## Search for a given density of states near the Fermi level in crystals that contain rubidium

Target: a density of states near the Fermi level of 0.116 states/eV per atom, within 0.006 states/eV per atom, among 8 crystals that contain rubidium. Candidates are computed in turn with LDA in VASP. All crystal structures had been relaxed with another method, PBE, before these runs.

The mean atomic mass of each candidate is already known:

| candidate | structure | mean atomic mass (u) |
|---|---|---|
| RbCu4S3 | P4/mmm | 54.48 |
| RbNaNbSe2 | P3m1 | 71.86 |
| Rb2InAuI6 | P4/mmm | 124.41 |
| RbLaIrO4 | I4mm | 68.66 |
| RbMnCuN2 | P-4m2 | 46.39 |
| RbLaRu2O6 | P4/mmm | 52.25 |
| RbFeNiAs2 | I-4m2 | 69.97 |
| RbMnTe2 | I-4m2 | 98.90 |

The choice is guided by earlier results for crystals that contain rubidium: a higher mean atomic mass has mostly come with a lower density of states near the Fermi level. Starting with RbMnTe2, the calculated density of states near the Fermi level is 0.443 states/eV per atom. The result is too high. Next comes Rb2InAuI6, whose mean atomic mass is higher (124.41 u). It gives 0.118 states/eV per atom. With this result the search has found its crystal, after two runs.